Calculations with MEAM in LAMMPS 22 Jul 2025 were made one candidate at a time to find which of 15 films that contain platinum had a surface energy of 2.13 J/m², with a tolerance of 0.06 J/m². Previous calculations supplied the mean nearest-neighbour distance of all candidates, which are set out in the following table.

| candidate | crystal structure | film | mean nearest-neighbour distance (Å) |
|---|---|---|---|
| CoPt(110) | P4/mmm | 5.6 Å | 2.6148 |
| TiPt(100) | Pmma | 4.6 Å | 2.8229 |
| AlPt(110) | CsCl type | 13.0 Å | 2.6192 |
| Al2Pt(111) | antifluorite | 6.8 Å | 2.5256 |
| Cu4Pt(001) | Immm | 13.0 Å | 2.5272 |
| PtMo(001) | Pmma | 4.9 Å | 2.7241 |
| Cu6Pt(100) | C2/m | 4.3 Å | 2.4318 |
| TiPt3(111) | Cu3Au type | 4.5 Å | 2.7632 |
| Pt2Mo(001) | Immm | 8.3 Å | 2.6922 |
| Ni3Pt2(001) | C2/m | 4.1 Å | 2.4617 |
| FePt(101) | P4/mmm | 6.5 Å | 2.6061 |
| VPt3(111) | Cu3Au type | 9.1 Å | 2.6745 |
| Cu3Pt(311) | Cu3Au type | 6.6 Å | 2.5126 |
| CuPt3(110) | Pmmm | 4.5 Å | 2.6444 |
| NiPt3(001) | C2/c | 6.6 Å | 2.6521 |

Previous results had indicated that, among films that contain platinum, a larger mean nearest-neighbour distance usually meant a higher surface energy, and candidates were chosen with this in view.

Starting with Cu6Pt(100), the calculation gave 1.19 J/m². This was too low, so a crystal with a larger mean nearest-neighbour distance was taken next: CoPt(110), whose mean nearest-neighbour distance was 2.6148 Å. It gave 2.41 J/m². A straight line through the two most recent results met the target at a mean nearest-neighbour distance of about 2.5728 Å. Since FePt(101) came nearest with 2.6061 Å, it was taken next and gave 2.33 J/m². The value lay above the target. The next candidate therefore had a smaller mean nearest-neighbour distance: Cu4Pt(001), with 2.5272 Å, which gave 1.37 J/m². The search ended without a match. Taken together with the rule that had guided it, the results indicated that the desired crystal would have its mean nearest-neighbour distance between 2.5272 Å and 2.6061 Å, yet none of the candidates still untried fell within that range. The nearest value obtained was that of FePt(101), at 2.33 J/m².